At what biaxial strain in the (001) plane does the strain normal to the plane of Rb3KNi2O4 (Amm2) reach 0.7 %, within 0.1 %? Calculations with SevenNet-l3i5 in SevenNet answer the question. The calculations could be run only at -2.4, -1.2, +1.2 and +2.4 %.

A first run at +2.4 % returns −1.2 %.

So far the value is too low. Physics tells us that a crystal that is stretched in a plane usually gets thinner across it. That points the search toward −1.2 %. The run there gives 0.7 %. This result is close enough to the target of 0.7 %. The search is over after two runs.